The question here is which of 14 crystals of space group Amm2 has a maximum zone-centre phonon frequency without LO shift of 229 cm⁻¹ to within 30 cm⁻¹. We calculate the maximum zone-centre phonon frequency without LO shift candidate by candidate with MACE-MPA-0, using MACE.

The following table collects the mean nearest-neighbour distance for each candidate, as obtained in earlier calculations.

| candidate | mean nearest-neighbour distance (Å) |
|---|---|
| Zr3Ta5N8 | 2.2218 |
| SrRu2PbO6 | 2.1299 |
| Be3CoO4 | 1.6577 |
| Sr4Bi2PN | 2.8723 |
| CaTi2SnO6 | 1.9615 |
| Hf4ZnCdO10 | 2.0425 |
| Zn3Ni10Si3 | 2.3624 |
| Hf2Ga3Au3 | 2.8068 |
| In5Au3Sn3Sb | 2.9052 |
| La2Al4Ag3Pd3 | 2.7408 |
| Ca8Bi3SbO2 | 2.7358 |
| TiNbSi4 | 2.5116 |
| TaReW | 2.7505 |
| CoAgC2 | 1.7522 |

In earlier results for crystals of space group Amm2, candidates with a larger mean nearest-neighbour distance mostly had a lower maximum zone-centre phonon frequency without LO shift, so we let the mean nearest-neighbour distance steer the search.

1. Calculating In5Au3Sn3Sb first, we find a maximum zone-centre phonon frequency without LO shift of 128 cm⁻¹.
2. Since the value is too low, the next candidate should have a smaller mean nearest-neighbour distance. We chose Ca8Bi3SbO2, with 2.7358 Å, and found 324 cm⁻¹.
3. From a linear estimate based on the last two results, the target corresponds to a mean nearest-neighbour distance near 2.8179 Å. The closest remaining candidate is Hf2Ga3Au3 (2.8068 Å), which yields 163 cm⁻¹.
4. The value lies below the target, so we move to La2Al4Ag3Pd3, whose smaller mean nearest-neighbour distance of 2.7408 Å should help. It gives 323 cm⁻¹.
5. Since the value is too high, the next candidate should have a larger mean nearest-neighbour distance. We chose TaReW, with 2.7505 Å, and found 188 cm⁻¹.

None of the candidates left untried has a mean nearest-neighbour distance between 2.7408 Å and 2.7505 Å, which is where the results and the search rule place the crystal we want. We therefore close the search without a match. Of all the crystals computed, TaReW came nearest, at 188 cm⁻¹.